I look for the biaxial strain in the (10-10) plane that gives Al2PN (P3m1) a volume per atom of 14.920 Å³, within 0.030 Å³. Method: LDA, run in SIESTA. I can only run the calculation at -1.2, 0, +1.2 and +2.4 %.

Starting point +2.4 %. Result: 15.147 Å³. I need to correct a value that is too high. Given that stretching a crystal usually gives it more volume, the setting to try is 0 %. It yields 14.694 Å³.

A linear estimate gives about +1.2 %. I take +1.2 %, the nearest setting, and get 14.911 Å³. This is close enough to 14.920 Å³. The search ends after three runs.